## Finding the biaxial strain in the (001) plane that gives Si3Ge3N8 (Pm) a chosen strain normal to the plane

The question is this. At what biaxial strain in the (001) plane does the strain normal to the plane of Si3Ge3N8 (Pm) reach -0.92 %, within 0.10 %? We answer it with MACE-MPA-0 calculations in MACE. We can only run the calculations at -1.5, -0.75, +0.75 and +1.5 %.

The first run is at -1.5 %. It gives 1.20 %. The result so far is too high. Physics gives a guide here: a crystal that is stretched in a plane usually gets thinner across it. Following it, we choose +0.75 % and obtain -0.59 %.

A linear estimate from the last two points puts the target near +1.16 %. We run at +1.5 %, the closest setting on offer, and get -1.17 %. We stop here with no setting found. Between the neighbours +0.75 % and +1.5 %, the results straddle -0.92 %. Neither is within the tolerance. +1.5 % is nearest, giving -1.17 %. A straight line through both results hits the target at around +1.18 %.